This section seeks the biaxial strain in the (001) plane that brings the mean nearest-neighbour distance of NaAs3H2O9 (P-1) to 1.5691 Å, within 0.0004 Å. The calculations are done with SevenNet-l3i5+D3(BJ) in SevenNet. Only the settings -1, -0.5, 0, +0.5 and +1 % were available for the runs.

The first run, at +1 %, gives 1.5732 Å.

It is known that stretching a crystal usually moves its atoms apart. With the present value too high, the next run therefore uses +0.5 %, which yields 1.5709 Å.

From a straight line through the last two points, about +0.11 % should reach the target. Running at the nearest setting, 0 %, gives 1.5688 Å.

The run at 0 %, with 1.5688 Å, meets the target of 1.5691 Å. In all, three runs were needed.